To identify which of 8 crystals of three elements has a Young's modulus of 88.5 GPa within 20.0 GPa, we calculate the candidates one at a time with PBEsol in GPAW 26.7.0.

The following table gives the volume per atom of each candidate as obtained in earlier calculations.

| candidate | structure | volume per atom (Å³) |
|---|---|---|
| NbMoB4 | P6/mmm | 8.838 |
| ScHfB4 | Immm | 9.768 |
| Cs3I2Br | C2/m | 43.473 |
| ZrGaCo2 | Heusler | 13.420 |
| B2SbAs | P-4m2 | 15.611 |
| LiGaGe | half-Heusler | 17.768 |
| W2Si3Ge | Cmmm | 13.788 |
| LiPbH3 | cubic perovskite | 10.462 |

For crystals of three elements, earlier results link a larger volume per atom to a lower Young's modulus in most cases, which directs the search. We start with B2SbAs, whose Young's modulus comes out at 241.1 GPa. Being above the target, this points to a crystal with a larger volume per atom, and LiGaGe, at 17.768 Å³, yields 92.7 GPa. LiGaGe meets the target with 92.7 GPa, after two runs.